Worked exercise: using PBEsol in VASP 6.6.1, determine the biaxial strain in the (10-10) plane for which the in-plane stress of In6As5N (P31m) equals -0.6 GPa to within 0.1 GPa. We are restricted to the settings -1, -0.5, +0.5 and +1 %, since runs are possible at these and at no others.

Starting at +0.5 %, the result is 0.5 GPa. It is known that more stretching needs more tensile stress. With the present result too high, that points us towards -1 %, and the calculation there gives -1.1 GPa.

From a linear estimate, about -0.53 % should hit the target. The closest available setting is -0.5 %, and its result is -0.5 GPa. The value is now close enough to -0.6 GPa, and no further runs are needed.